### Finding the strain along [1-100] under uniaxial stress that gives Al5GaN6 (P31m) a chosen band gap

This search uses PBE0 in VASP 6.6.1 to find the strain along [1-100] under uniaxial stress at which Al5GaN6 (P31m) reaches a band gap of 5.635 eV within 0.007 eV. The structures themselves come from an earlier relaxation with PBE, not from the method used for the properties. The available settings are -1, -0.5, 0, +0.5 and +1 %. Any answer therefore has to be one of these values.

A first run at 0 % returns 5.702 eV. The value is too high so far. Since one result says nothing about the direction, we try a second setting, -0.5 %, and obtain 5.738 eV. Drawing a straight line through the last two results, we expect the target near +0.93 %. We take the closest setting we can, +1 %, and get 5.630 eV. That is close enough to the target of 5.635 eV, and no further runs were needed. In total the search took three runs.